Adjustment of strain along [100] under uniaxial stress to reach the required mean nearest-neighbour distance of Mn2Cu2SbAs (P2_1/m)

At which strain along [100] under uniaxial stress does the mean nearest-neighbour distance of Mn2Cu2SbAs (P2_1/m) come to 2.5087 Å, within 0.0005 Å? Calculations with SevenNet-0 in SevenNet 0.13.0 answer this. The set of permitted settings is -4.5, -3, -1.5 and 0 %. Runs outside this set are not possible.

The search starts at -1.5 %, which gives 2.5136 Å. Stretching a crystal usually moves its atoms apart. With the value too high, this points to -3 % as the next setting. Result: 2.5085 Å. The target of 2.5087 Å is met within tolerance, and the search stops here. Interpolating between the runs places the exact value of 2.5087 Å near -2.94 %.